The biaxial strain in the (10-10) plane at which SiC (R3m) reaches a desired band gap

At which biaxial strain in the (10-10) plane does the band gap of SiC (R3m) reach 2.008 eV, within 0.008 eV? Calculations with GFN1-xTB in tblite 0.8.0 answer this. We take the structures as relaxed with PBE and do not relax them again. Each candidate setting must come from this list: 0, +0.8, +1.6 and +2.4 %.

The first run, at 0 %, gives 2.115 eV. The search starts at an extreme setting, and the value there is too high. That leaves only one direction to go. Setting +0.8 % comes next and yields 2.060 eV. A linear estimate places the target around +1.56 %. We take the nearest setting, +1.6 %, and obtain 2.008 eV. That meets the target of 2.008 eV within the tolerance, so no further runs are needed.

The following table collects each calculation from the text, in the sequence in which it ran.

| strain (%) | band gap (eV) |
|---|---|
| 0 | 2.115 |
| 0.8 | 2.060 |
| 1.6 | 2.008 |